Search of crystals that contain beryllium for a specified value of static permittivity

The aim is to identify which of 8 crystals that contain beryllium has a static permittivity of 5.4, within 0.1. The static permittivity is calculated for one candidate at a time, using PBE in the unnamed plane-wave code.

Values of the minimum direct gap from earlier calculations are available for each candidate and are shown in the table below.

| candidate | structure | minimum direct gap (eV) |
|---|---|---|
| ZnBe3Se3S | R3m | 2.643 |
| MgBe3Te2S2 | R3m | 1.765 |
| BeS | zinc blende | 5.606 |
| RbBe2BO3F2 | R32 | 5.921 |
| Be3CdTe2S2 | R3m | 1.380 |
| CsBe2BO3F2 | R32 | 5.931 |
| BeO | P4_2/mnm | 7.113 |
| ZnBe3TeSe2S | Cm | 1.755 |

For crystals that contain beryllium, previous results indicate that the static permittivity is mostly lower where the minimum direct gap is larger. The next candidate is chosen on this basis. The first calculation is carried out for Be3CdTe2S2 and yields a static permittivity of 9.8. Being above the target, this result points to a crystal with a larger minimum direct gap. CsBe2BO3F2, whose minimum direct gap is 5.931 eV, gives 5.4. This crystal meets the criterion, and no further candidates need to be examined.